**Searching films that contain sulfur for a target electron affinity**

This search goes through 13 films that contain sulfur until one reaches an electron affinity of 4.3 eV within 0.1 eV. Calculations use PBEsol in GPAW, one candidate at a time.

The table lists the band gap of each candidate, taken from earlier calculations.

```
candidate             crystal structure                    film  band gap (eV)
Sn2SeS(100)                      Pmn2_1                   6.2 Å            0.6
Ga2SeS(100)                      Pmn2_1                   5.6 Å            0.3
CdBiS2Cl(001)                      Pnma                  12.5 Å            1.0
Zn2Cd2S3O(11-20)                      –   8 Å, O at the surface            1.8
Zn2Hg2SeS3(11-20)                     –  8 Å, Se at the surface            1.4
TiCu4S4(001)                      I-42m                  20.9 Å            0.9
Zn2SeS(11-20)                      P3m1                   3.9 Å            3.0
Zn5Si5Se2C5S3(11-20)                  –  8 Å, Se at the surface            0.8
PbS(001)                      rock salt                  11.8 Å            1.1
Cu4Au2S3(001)                         –  8 Å, Au at the surface            0.9
Li2S(11-20)                    P6_3/mmc                   5.8 Å            3.0
TaCuS3(001)                        Pnma                   5.8 Å            0.3
PtS(101)                       P4_2/mmc                   9.0 Å            0.3
```

The choice of candidate follows a trend seen in earlier results for films that contain sulfur: a larger band gap mostly comes with a smaller electron affinity.

The search begins with Zn2Cd2S3O(11-20), whose electron affinity is 4.1 eV.

That is too low, so a crystal with a smaller band gap comes next: Zn2Hg2SeS3(11-20), with a band gap of 1.4 eV. It gives 4.3 eV.

This crystal meets the target of 4.3 eV within tolerance, so the search stops.